**A target effective hole mass among crystals that contain gallium**

Which of 12 crystals that contain gallium has an effective hole mass of 1.92 mₑ, within 0.06 mₑ? We calculate the effective hole mass candidate by candidate with WC in GPAW.

We take the band gap of each candidate from earlier calculations and collect it in the table below.

| candidate | structure | band gap (eV) |
|---|---|---|
| AlGaIn2AsP3 | Amm2 | 0.70 |
| GaAlSb2 | R3m | 0.31 |
| Ga5As4P | I-4 | 0.58 |
| AlGaB2As4 | P-42m | 0.61 |
| LuGaO3 | cubic perovskite | 2.98 |
| AlGa3AsP3 | Cm | 1.36 |
| GaPSe2S2 | C2 | 1.45 |
| ScGa3O6 | R3 | 3.17 |
| Al3Ga3Sb2As3P | P31m | 0.89 |
| Ga2TeSeS | Cc | 1.68 |
| Ga3As2P | P3m1 | 0.66 |
| GaInO3 | P6_3/mmc | 1.37 |

Earlier results indicate that, among crystals that contain gallium, the effective hole mass is mostly larger when the band gap is larger. We let this guide the search.

For Ga2TeSeS, the first candidate, we obtain an effective hole mass of 0.42 mₑ.

To raise the result, we pick ScGa3O6, whose band gap is larger at 3.17 eV. The calculation gives 1.96 mₑ.

With its value inside the tolerance around the target of 1.92 mₑ, this crystal completes the search after two runs.